### Searching crystals that contain tungsten for a chosen density

Among 11 crystals that contain tungsten, we search for one with a density of 15.63 g/cm³, within 0.50 g/cm³, calculating each candidate in turn with r2SCAN in VASP.

The search can draw on the mean atomic mass, known for all candidates and listed below.

| candidate | mean atomic mass (u) |
|---|---|
| WSb2 (I4/mcm) | 142.45 |
| WO (Pm-3m) | 99.92 |
| W3Mo2 (Fmmm) | 148.68 |
| NbWMo2Si2C2 (P3m1) | 68.60 |
| IrW (Pmma) | 188.03 |
| Ta3Cr3W2N4 (P4mm) | 93.55 |
| Au7W (Fm-3m) | 195.33 |
| TaWN2 (P-6m2) | 98.20 |
| Sr2FeWO6 (Fm-3m) | 51.09 |
| NbWO5 (I4mm) | 50.96 |
| WGeO4 (Pnna) | 53.41 |

The search draws on a trend in earlier results for crystals that contain tungsten. Those with a higher mean atomic mass mostly show a higher density.

For WSb2, the first candidate, the calculation returns 11.28 g/cm³. Too low. We turn to Au7W, whose mean atomic mass is higher at 195.33 u, and obtain 18.70 g/cm³. On a straight line, the target sits at a mean atomic mass around 173.45 u. We pick IrW, whose mean atomic mass of 188.03 u comes closest, and obtain 20.88 g/cm³. Here the rule of thumb fails: IrW lands further from the target, and the mean atomic mass proves only a rough guide. The search continues. Since the value lies above the target, we choose W3Mo2 for its lower mean atomic mass, 148.68 u. Its result is 15.56 g/cm³. The result meets the target of 15.63 g/cm³, so this crystal is the answer.